This search aimed to find the pressure that brings the lattice parameter a of NbWMo (P3m1) to 4.5080 Å, within 0.0020 Å. All runs used PW91 in GPAW 26.7.0. Calculations could be set up at 0, 2, 4 and 6 GPa and at no other settings.

A first run was made at 0 GPa and gave 4.5330 Å. Because pressure usually shortens the lattice parameters and the last result was too high, the next setting followed directly: 4 GPa. Its run gave 4.5086 Å. That result met the target of 4.5080 Å, and no further runs were made.